## Finding the biaxial strain in the (001) plane that gives WMo (CsCl type) a target volume per atom

This section finds the biaxial strain in the (001) plane that gives WMo (CsCl type) a volume per atom of 16.19 Å³. The tolerance is 0.02 Å³. EAM calculations in LAMMPS are used. Runs are possible only at -0.75, 0, +0.75 and +1.5 %.

The search begins at +0.75 %, which gives 16.04 Å³.

So far the value is too low. We know that stretching a crystal usually gives it more volume. The search therefore moves to +1.5 % and obtains 16.19 Å³.

This is within the tolerance, so the search ends.